Using PBEsol in VASP, I searched for the pressure at which Cd4SiSnO8 (P2/m) has a minimum direct gap of 0.88 eV, to within 0.01 eV. The available runs cover 0, 1.5, 3, 4.5 and 6 GPa and nothing in between.

Starting at 0 GPa, I obtain 0.71 eV.

My first run used a setting at one end of the available range, and the value came out too low. That left only the settings on one side. I ran 3 GPa next, and it gave 0.80 eV.

Drawing a straight line through the last two results puts the target at about 5.7 GPa. At 6 GPa, the nearest setting I can use, the result is 0.88 eV.

That is within the tolerance, so I ended the search here after three runs.

Each run discussed in this entry appears in the following table, in the order it was made.

```
pressure (GPa)	minimum direct gap (eV)
0	0.71
3	0.80
6	0.88
```